## The mean nearest-neighbour distance across crystals that contain selenium and the search for a target value

We ask which of 15 crystals that contain selenium has a mean nearest-neighbour distance of 2.88 Å, within 0.02 Å, and calculate the mean nearest-neighbour distance one candidate at a time with PET-OMat-S+D3(BJ) in UPET 0.3.1. We start from the mean atomic mass, which the table gives for each candidate.

```
candidate            mean atomic mass (u)
Mg3Zn3Hg2Se4S4 (P1)                  69.6
W2Se3S (C2/m)                       106.1
MgCdSeS (P3m1)                       61.9
Zn4SeS3 (P3m1)                       54.6
InSe (P6_3mc)                        96.9
Bi4TeSe5 (Cm)                       135.8
W2SeS3 (Pm)                          90.5
Sb6Te7Se2 (C2/m)                    118.8
Ga4TeSe2S (P2/m)                     74.6
Al3GaCd2Se8 (C2)                     71.9
HfSeS (Cm)                           96.5
Bi4AsTeSe3Br (Cm)                   135.5
W2TeSe3 (P3m1)                      122.0
Mg3TeSe2 (I-4m2)                     59.7
MgGaSe2I (P2/m)                      75.8
```

The search draws on earlier results for crystals that contain selenium, in which the mean nearest-neighbour distance is mostly larger where the mean atomic mass is higher.

The first candidate is HfSeS, and its mean nearest-neighbour distance comes out as 2.57 Å.

Since the value lies below the target, we choose a higher mean atomic mass and calculate Bi4TeSe5 (135.8 u), which gives 2.92 Å.

From a linear estimate, the target lies at a mean atomic mass of about 131.3 u. Among the candidates left, Bi4AsTeSe3Br is closest with 135.5 u, giving 2.87 Å.

This crystal meets 2.88 Å, and the search concludes.